Tuning the density of states near the Fermi level of AlCu3 (Fm-3m) by share of Cu replaced by Ni

Calculations with r2SCAN, performed in the unnamed code, are used to determine the share of Cu replaced by Ni at which AlCu3 (Fm-3m) attains a density of states near the Fermi level of 0.422 states/eV per atom, within 0.020 states/eV per atom. The admissible settings for a run are limited to 0, 16.7, 41.7, 91.7 and 100 %.

The first run, at 91.7 %, gives 0.748 states/eV per atom.

The result exceeds the target, but one run does not indicate the direction of change. A second run at 16.7 % gives 0.351 states/eV per atom.

A linear estimate from the last two runs places the target near 30.1 %. The closest available setting is 41.7 %, which gives 0.412 states/eV per atom.

As this is within the tolerance of the target value, no further runs were made. The search required three runs.